In this example we search for a value of the pressure. At that value, the maximum zone-centre phonon frequency without LO shift of CO2 (Cmce) should be 2350.7 cm⁻¹, give or take 0.5 cm⁻¹. We use optB86b-vdW in VASP 6.6.1 for every run. Keep in mind that only a few settings are available. They are 0, 0.5, 1 and 2 GPa.

First we try 0 GPa. We obtain 2348.2 cm⁻¹. A result that is too low at the outermost setting leaves only one direction open. The subsequent run therefore used 1 GPa, for which the value was 2353.4 cm⁻¹.

The last two runs define a straight line. That line hits the target near 0.48 GPa. We run at 0.5 GPa, the nearest setting, and obtain 2350.7 cm⁻¹. The result is close enough to the target of 2350.7 cm⁻¹. We can stop the search now.